To find the pressure at which MgO (rock salt) has a lattice parameter a of 4.1819 Å (within 0.0050 Å), I did a series of PET-OMat-S+D3(BJ) runs with UPET. I should mention that I'm limited to 0, 3, 6 and 12 GPa, and runs at any other setting aren't possible.

Starting at 0 GPa, I obtained 4.2113 Å.

Because pressure usually shortens the lattice parameters, a value that is too high tells you which side of the range to search. I therefore went to 3 GPa and got 4.1850 Å.

That falls within the tolerance, so no further runs were needed.